### Locating a chosen density among crystals that contain silver

Calculations with PET-MAD-S 1.6, carried out in UPET 0.3.1 for one candidate after another, are used to find which of 10 crystals that contain silver has a density of 4.838 g/cm³ within 0.300 g/cm³. Already available for all candidates is the mean atomic mass, listed in the following table.

| candidate | structure | mean atomic mass (u) |
|---|---|---|
| LiAg3Cl4 | C2/m | 59.04 |
| Zr2Ag | I4/mmm | 96.77 |
| LaMgAg2 | Heusler | 94.74 |
| Sc2AlAg | F-43m | 56.19 |
| ZrAlAg | Imma | 75.36 |
| Li4AgF5 | I4/mmm | 23.06 |
| Hf2Ag | I4/mmm | 154.95 |
| Ag3Au | I4/mmm | 130.15 |
| NaYAg5Ir5 | Cmm2 | 134.36 |
| In5Ag2Sn | P4mm | 113.57 |

Within crystals that contain silver, earlier results show the density mostly rising as the mean atomic mass does, so that a higher mean atomic mass points to a higher density. This guides the selection.

The search starts with LaMgAg2. Its density is 6.677 g/cm³. Since the value exceeds the target, the search moves to ZrAlAg, whose mean atomic mass of 75.36 u is lower. Its result is 6.936 g/cm³. The result for ZrAlAg moved away from the target, against the rule of thumb, so the mean atomic mass is evidently not all that counts. The search therefore continues. With the last value too high, LiAg3Cl4 is taken next, as its mean atomic mass (59.04 u) is lower. The calculation yields 4.799 g/cm³. Here the target of 4.838 g/cm³ is met, and the crystal in question has been found after three runs.